Which of these 12 films with (100) faces has a work function of 4.12 eV, give or take 0.06 eV? One candidate at a time, PBEsol calculations in Quantum ESPRESSO answer that.

For each candidate, the mean nearest-neighbour distance is available from earlier calculations:

| candidate | crystal structure | film | mean nearest-neighbour distance (Å) |
|---|---|---|---|
| Hf3Ge2(100) | P4/mbm | 7.1 Å | 2.6819 |
| FeCo(100) | Cmmm | 8.3 Å | 2.3623 |
| Ca4SbAsO(100) | I4mm | 6.8 Å | 2.5421 |
| Cd3Os4Si3(100) | C2/m | 14.0 Å | 2.5074 |
| VPt3(100) | I4/mmm | 7.7 Å | 2.6004 |
| CoRuSiGe(100) | P2_1 | 13.9 Å | 2.3564 |
| Co3Pd(100) | Imm2 | 6.4 Å | 2.3867 |
| ZnGa4Ni(100) | C2/m | 13.3 Å | 2.4121 |
| TiSiGe(100) | Fdd2 | 6.1 Å | 2.5088 |
| HfSi(100) | Pnma | 13.7 Å | 2.5471 |
| CaCoAgAs2(100) | I-4m2 | 6.2 Å | 2.4913 |
| NbVO4(100) | P-42_1m | 4.7 Å | 1.8534 |

Among films with (100) faces, a larger mean nearest-neighbour distance mostly goes with a smaller work function, at least in earlier results. That is a useful guide here. I began with NbVO4(100) and got a work function of 5.02 eV. Too high. Moving to a larger mean nearest-neighbour distance, the next candidate is CoRuSiGe(100) at 2.3564 Å, giving 4.54 eV. That is too high, so a crystal with a larger mean nearest-neighbour distance comes next: Cd3Os4Si3(100), whose mean nearest-neighbour distance is 2.5074 Å. It gives 3.90 eV. Drawing a straight line through the last two points, the target sits near a mean nearest-neighbour distance of 2.4555 Å. The closest remaining candidate is CaCoAgAs2(100) at 2.4913 Å, which gives 4.10 eV. With that, the search is over, since this crystal meets the target within tolerance.